We search 16 crystals that contain oxygen for one whose density equals 3.3 g/cm³ within 0.2 g/cm³. Each candidate requires a calculation with SevenNet-l3i5, carried out in SevenNet. The candidates and their known mean atomic mass are as follows.

| candidate | mean atomic mass (u) |
|---|---|
| In2Ge2O7 (C2/m) | 44.26 |
| Zn3AuSbO6 (R-3c) | 55.53 |
| LaLuAl2O6 (P2_1/c) | 46.38 |
| NbPb2SbO6 (Pmm2) | 72.51 |
| BaSrTi2O6 (Cm) | 41.67 |
| ZrHfSi2O8 (Cm) | 37.82 |
| YTiO3 (cubic perovskite) | 36.95 |
| HfSi3O8 (Immm) | 32.56 |
| Ce2SO2 (P-3m1) | 68.86 |
| ZnGeO2 (R-3m) | 42.50 |
| Zr2SiGeO8 (Cmm2) | 34.26 |
| La2MgSiO6 (R-3) | 42.62 |
| Zr2SnPbO6 (P4/mmm) | 60.44 |
| Gd2O3 (P6/mmm) | 72.50 |
| AlPO4 (P3_121) | 20.33 |
| Mg2ScPO2 (I4/mmm) | 26.09 |

The choice is guided by earlier results for crystals that contain oxygen, which show that those with a higher mean atomic mass mostly have a higher density.

1. Starting with ZnGeO2, the density is found to be 6.0 g/cm³.
2. This is too high, so a crystal with a lower mean atomic mass is chosen next: AlPO4, with a mean atomic mass of 20.33 u. It gives 2.4 g/cm³.
3. According to a straight line through the last two points, the target lies at a mean atomic mass of about 25.87 u. The remaining candidate closest to this is Mg2ScPO2 (26.09 u), giving 3.2 g/cm³.

With this value the target of 3.3 g/cm³ is met within the tolerance, and this crystal is taken as the one sought.